The question is which pressure gives GaInTeSe (P2/m) a lattice parameter a of 7.0772 Å, within 0.0070 Å. It was answered by calculations with PET-OMat-S in UPET. Bear in mind that we can only look at 0, 1, 2 and 3 GPa, since those are the settings for which runs can be done here.

At 0 GPa, the starting point, the result is 7.2196 Å. The value so far is too high. Since pressure usually shortens the lattice parameters, the next setting to try is 1 GPa, which gives 7.1620 Å. The direction was right, but the step fell short. The next run, at 2 GPa, gives 7.1166 Å. A straight-line estimate through the last two runs lands at about 2.9 GPa. Since 3 GPa is the nearest available setting, that was run next, giving 7.0762 Å. That is close enough to the target of 7.0772 Å, and the search ends.